Among 12 crystals that contain germanium, one with an effective electron mass of 0.31 mₑ (tolerance 0.04 mₑ) is sought. Candidates are calculated one after the other with PBEsol in VASP 6.6.1.

For each candidate, the band gap is already known from previous calculations. The values are:

| candidate | band gap (eV) |
|---|---|
| BaLiAgGeSe4 (I-4) | 0.6 |
| AlInGeSnO6 (R3) | 1.4 |
| ThGeO4 (I4_1/a) | 4.1 |
| ZrTi2GeO8 (Cm) | 2.6 |
| MgAg2GeS4 (Aem2) | 0.7 |
| MgZnGeO4 (Cm) | 1.4 |
| Ga8GeSnO16 (P-1) | 2.2 |
| Ge3SnSe8 (P-4) | 1.3 |
| Hf2SiGeO8 (Fmm2) | 4.4 |
| ZnCdGePbO6 (R3) | 0.5 |
| Ge2OF2 (P4_2/nmc) | 2.7 |
| Sr2SiGeO6 (Fm-3m) | 1.3 |

Since earlier results for crystals that contain germanium show that a larger band gap mostly goes with a larger effective electron mass, the band gap serves as a guide in this search.

1. We start with MgAg2GeS4, which gives 0.16 mₑ.
2. To bring the value up, we go to a larger band gap. The candidate Ge3SnSe8, at 1.3 eV, gives 0.35 mₑ.

It matches the target of 0.31 mₑ within the tolerance, and the search stops after two runs.